# Searching crystals of three elements for a target effective hole mass

This record asks which of 11 crystals of three elements has an effective hole mass of 0.742 mₑ, to within 0.070 mₑ. The effective hole mass is calculated for one candidate at a time with PBE+D3(BJ) in GPAW.

Earlier calculations give the following values of band gap for the candidates:

\begin{tabular}{lrr}
\hline
candidate & structure & band gap (eV) \\
\hline
NbS2Cl2 & C2/m & 1.319 \\
SiSeS & Pban & 1.818 \\
CdHgBr4 & P-4m2 & 1.760 \\
Zr4SeS7 & P3m1 & 0.330 \\
HfSnS4 & P-3m1 & 0.896 \\
Mo3Te2S4 & Cm & 0.535 \\
ZrHf2S6 & P-3m1 & 0.737 \\
Cs3HI2 & P4/mmm & 3.016 \\
ZrHf3S8 & C2/m & 0.765 \\
B2PN & P-6m2 & 0.441 \\
Al2AsP & P-4m2 & 1.212 \\
\hline
\end{tabular}

Earlier results for crystals of three elements show that those with a larger band gap mostly have a larger effective hole mass, and this guided the choice of candidates.

1. The first candidate is B2PN, with an effective hole mass of 0.104 mₑ.
2. The value is below the target, so Al2AsP is chosen for its larger band gap of 1.212 eV. Its result is 0.292 mₑ.
3. Too low. Moving to a larger band gap, the search takes CdHgBr4, at 1.760 eV, which returns 0.766 mₑ.

This crystal is therefore the one sought, and the search ends here.